At which biaxial strain in the (0001) plane does the minimum direct gap of Si3GeO8 (P3) reach 4.77 eV, to within 0.01 eV? Calculations with PBEsol in GPAW 26.7.0 answer this. The available settings are -2.4, -1.2, 0, +1.2 and +2.4 %, and no others.

At -2.4 %, the first calculation gives 4.85 eV. The first run used the setting at one end of the range, and its value was too high. Only settings on one side remain, so -1.2 % is next. It gives 4.82 eV. Drawing a straight line through the last two results puts the target near +0.8 %. At +1.2 %, the nearest available, the value is 4.73 eV. A straight line through the last two runs reaches the target at about +0.1 %. The nearest available setting, 0 %, gives 4.77 eV. That is within the tolerance, so the search ends here.

All runs described above, in the order they were made:

```
strain (%)  minimum direct gap (eV)
-2.4                           4.85
-1.2                           4.82
1.2                            4.73
0                              4.77
```